## Selecting a crystal with a set ionisation energy from films with (11-20) faces

The search covers 13 films with (11-20) faces and looks for an ionisation energy of 5.09 eV within 0.09 eV. Each candidate is calculated in turn with PBE in VASP.

Each candidate's band gap, as obtained in earlier calculations, is given here.

| candidate | crystal structure | film | band gap (eV) |
|---|---|---|---|
| SnPb4S5(11-20) | R-3m | 4.2 Å | 1.555 |
| Al5Ga5As6P4(11-20) | – | 10 Å, P at the surface | 0.857 |
| TaGaC2(11-20) | R3m | 6.9 Å | 0.623 |
| B2PN(11-20) | R3m | 8.7 Å | 0.265 |
| MnZnTeO(11-20) | P3m1 | 3.9 Å | 0.915 |
| Mg2ZnHgTe4(11-20) | R3m | 9.1 Å | 1.551 |
| GaInP2(11-20) | R3m | 6.1 Å | 0.628 |
| MgSiO3(11-20) | R-3 | 4.8 Å | 3.613 |
| Y2Al2SO5(11-20) | – | 11 Å, S at the surface | 3.248 |
| GaSb(11-20) | wurtzite | 4.4 Å | 1.325 |
| AlGa2P3(11-20) | P3m1 | 7.8 Å | 1.337 |
| CdHgSeS(11-20) | P3m1 | 4.3 Å | 1.780 |
| Al2BAs3(11-20) | P3m1 | 7.7 Å | 0.848 |

The choice is guided by earlier results for films with (11-20) faces: a larger band gap there mostly comes with a higher ionisation energy.

CdHgSeS(11-20) comes first and gives 5.81 eV. To lower the result, MnZnTeO(11-20) is tried, with a smaller band gap of 0.915 eV. It gives 4.33 eV. Linear estimate: band gap of about 1.359 eV. Nearest remaining candidate: AlGa2P3(11-20) (1.337 eV), giving 5.51 eV. The last two results give a linear estimate of about 1.187 eV for the band gap, so GaSb(11-20), at 1.325 eV, is next. It gives 5.08 eV. With this crystal the target 5.09 eV is met, and the search ends after four runs.